## Search among crystals of space group Cm for a set formation energy

Which of these 10 crystals of space group Cm has a formation energy of -0.98 eV/atom, within 0.06 eV/atom? We calculate the formation energy one candidate at a time, using PBEsol in VASP. Earlier runs already give the volume per atom for all candidates. See the table.

```json
[
  {"candidate": "TaNbV2P4", "volume per atom (Å³)": 14.27},
  {"candidate": "RuWMoO8", "volume per atom (Å³)": 13.17},
  {"candidate": "Al2Ga5InAs8", "volume per atom (Å³)": 23.39},
  {"candidate": "Al4InSb2As3", "volume per atom (Å³)": 26.39},
  {"candidate": "CdCu3O4", "volume per atom (Å³)": 12.05},
  {"candidate": "Cu2HgGeTeSeS2", "volume per atom (Å³)": 22.32},
  {"candidate": "HfNbN2", "volume per atom (Å³)": 10.92},
  {"candidate": "MnHgTe2", "volume per atom (Å³)": 31.73},
  {"candidate": "Zr3HfTi2N4", "volume per atom (Å³)": 13.09},
  {"candidate": "In5BiSb4", "volume per atom (Å³)": 35.35}
]
```

Guide for the choice: among crystals of space group Cm, a larger volume per atom has mostly come with a higher formation energy in earlier results.

We start with Zr3HfTi2N4. Result: -1.51 eV/atom. Too low. Next is a crystal with a larger volume per atom: Cu2HgGeTeSeS2, at 22.32 Å³. It gives -0.22 eV/atom. By a straight line through the last two results, the target lies near 16.88 Å³ in volume per atom. TaNbV2P4 is closest at 14.27 Å³. It gives -0.96 eV/atom. The target was -0.98 eV/atom. This crystal meets it, so the search stops.